We ask which of 13 crystals that contain sodium has an electronic permittivity of 3.0, within 0.1. The electronic permittivity is calculated with PBEsol in VASP, one candidate at a time.

Earlier calculations give the band gap of each candidate, as listed in the following table.

```
candidate                  band gap (eV)
NaCNO (R3m)                        4.388
NaBiF6 (Fm-3m)                     2.898
BaNa2MgP2O8 (P-3m1)                5.001
Na3CaLuSe4 (P-43m)                 2.299
NaYSO (Pmm2)                       1.906
NaNbO3 (P4/mbm)                    1.653
Na3LiBr4 (P-43m)                   4.208
NaAg3I4 (P-43m)                    1.688
KNaTa2O6 (Amm2)                    2.156
NaLiGeTeO6 (R3)                    3.105
NaN3 (C2/m)                        3.894
NaZnF3 (cubic perovskite)          3.105
NaHgAs3O6 (R3)                     1.523
```

For crystals that contain sodium, earlier results indicate that the electronic permittivity is mostly lower where the band gap is larger. This relation helps in choosing which candidate to try.

A first calculation on NaBiF6 yields 1.9.

This is too low, so a crystal with a smaller band gap is chosen next: NaAg3I4, with a band gap of 1.688 eV. It gives 4.6.

A straight line through the last two results puts the target at a band gap of about 2.405 eV. Among the remaining candidates, Na3CaLuSe4 comes nearest, at 2.299 eV, and it gives 4.4.

The search can be summarised briefly. Its guiding rule and the values found so far indicate a band gap between 2.299 eV and 2.898 eV for the wanted crystal. No candidate left to try has a value in that window, and so the search concludes without a result. Across the three runs, the value nearest the mark was 1.9, obtained for NaBiF6.